Adjusting share of As replaced by Sb to obtain a given formation energy for Ga4As3P (P-43m)

At which share of As replaced by Sb does the formation energy of Ga4As3P (P-43m) come to −0.316 eV/atom, within 0.020 eV/atom? I settle this with LDA calculations in CP2K. I can run the calculations only at the following settings: 0, 33.3, 66.7 and 100 %.

The first run, at 33.3 %, gives −0.273 eV/atom.

Too high so far. Since a single point does not tell me the direction, I run at 100 % as well and obtain −0.175 eV/atom.

A straight line through the last two runs reaches the target at about 4 %. The nearest available setting is 0 %, which gives −0.350 eV/atom.

Between 0 % and 33.3 % there is no further setting to try, and the target of −0.316 eV/atom falls between their results. Neither is within the tolerance. Closest: 0 %, giving −0.350 eV/atom. Linear estimate for the target: about 15 %.

I list the complete sequence of runs below, in the order in which I performed them.

| share replaced (%) | formation energy (eV/atom) |
|---|---|
| 33.3 | −0.273 |
| 100 | −0.175 |
| 0 | −0.350 |